Which of 9 crystals of space group P4/mmm has a minimum direct gap of 2.5 eV, to within 0.1 eV, is determined by calculating one candidate after another with revPBE in FLEUR. Structural relaxation was carried out with PBEsol before the calculations reported here.

The table below summarizes the mean atomic mass of each candidate, which does not need to be calculated.

```
candidate  mean atomic mass (u)
Al2GaInN4                    37
CsGeI2Cl                     99
CsTlF2                       94
TiSnPb2O6                    68
CsGeI2Br                    108
SnPb3Te4                    156
InAlN2                       42
Pb2SeS                      131
Ba2ZrHfO6                    64
```

Candidates were chosen with reference to earlier results for crystals of space group P4/mmm, which show that a higher mean atomic mass mostly goes with a smaller minimum direct gap. A first calculation is performed for CsGeI2Br and yields a minimum direct gap of 0.3 eV. This result is too low, so a crystal with a lower mean atomic mass is taken next: InAlN2, with a mean atomic mass of 42 u. It gives 2.5 eV. This crystal is thus the one sought, and no further candidates were calculated. In total, two runs were made.